This search identifies, among 13 crystals that contain calcium, a crystal whose band gap equals 1.700 eV within 0.100 eV, calculating one candidate at a time (revPBE, FLEUR MaX-R8.1). The underlying crystal structures were obtained by relaxation with PBEsol. Each candidate's mean atomic mass is available beforehand:

```
candidate,mean atomic mass (u)
CaPd2Ge2 (I4/mmm),79.64
SrCaTi2O6 (Fm-3m),31.94
CaCo2Ge2 (I4/mmm),60.64
CaLuScTe2Se2 (P2/m),96.16
CaSb2O6 (P-31m),42.18
CaCl2 (fluorite),36.99
CaAg2Pt3 (Cmmm),140.18
CaBi3 (Cu3Au type),166.75
Ca2TeS (P4/mmm),59.95
Ca6As3BrCl2 (P31m),51.34
CaYMg4 (P-6m2),37.70
CaAgO2 (Cmme),44.99
CaZn2N2 (P-3m1),39.77
```

Guided by earlier results, in which crystals that contain calcium with a higher mean atomic mass mostly show a smaller band gap, the search proceeds accordingly.

First, CaLuScTe2Se2 is calculated: 0.563 eV. The value is too low. CaCo2Ge2, with a lower mean atomic mass (60.64 u), gives 0.000 eV. CaCo2Ge2 departs from the expected trend, moving away from the target. Factors beyond the mean atomic mass matter, and the search continues. Since the value lies below the target, we turn to SrCaTi2O6, whose mean atomic mass is lower at 31.94 u. It gives 1.944 eV. A straight line through the last two results puts the target at a mean atomic mass of about 35.54 u. Of the remaining candidates, CaCl2 (36.99 u) comes nearest and gives 5.008 eV. The result of CaCl2 moved away from the target, against the rule of thumb, so the mean atomic mass is not all that counts. The search continues. Since the value lies above the target, we turn to Ca6As3BrCl2, whose mean atomic mass is higher at 51.34 u. It gives 1.912 eV. This is too high, so a crystal with a higher mean atomic mass follows: Ca2TeS (59.95 u), giving 1.757 eV. Ca2TeS meets the target with 1.757 eV, after six runs.